Tuning the uniaxial stress of TaNb2Al7Ni2 (Cm) by strain along [010] under uniaxial stress

Task: find the strain along [010] under uniaxial stress at which the uniaxial stress of TaNb2Al7Ni2 (Cm) reaches -3.878 GPa, within 0.800 GPa. Calculations with BEEF-vdW in VASP 6.6.1. Runs are available only at -3, -1.5, +1.5 and +3 %.

Initial setting +1.5 %, result 3.511 GPa.

The result is too high, and more stretching needs more tensile stress. That points to -3 %, which was run next and gives -8.595 GPa.

From a linear fit to the last two runs, target near -1.2 %. Closest setting -1.5 % gives -3.941 GPa.

That meets the tolerance. No further runs needed.

All runs described above, in the order they were made:

```
strain (%),uniaxial stress (GPa)
1.5,3.511
-3,-8.595
-1.5,-3.941
```